Sought: the biaxial strain in the (001) plane at which the volume per atom of Nb4N3 (I4/mmm) reaches 11.63 Å³, within 0.03 Å³. This is answered by calculations with PBEsol in VASP 6.6.1. Runs are restricted to the settings 0, +1, +2 and +3 %.

The search begins at +2 %, which gives 12.01 Å³. So far the result is too high. It is known that stretching a crystal usually gives it more volume. The next setting was therefore 0 %, which gave 11.64 Å³. With this, the target of 11.63 Å³ is matched within the tolerance. The search ends here.